This search determines the pressure that brings the lattice parameter c of GeSnTeS (P4/mmm) to 5.6454 Å (tolerance 0.0080 Å). Each run is an LDA calculation in VASP 6.6.1. Runs are available only at 0, 2, 4 and 6 GPa.

The first run, at 0 GPa, gives 5.7464 Å. The result so far is too high. Since pressure usually shortens the lattice parameters, the next run uses 4 GPa, which gives 5.6407 Å. This is within the tolerance, and the search ends.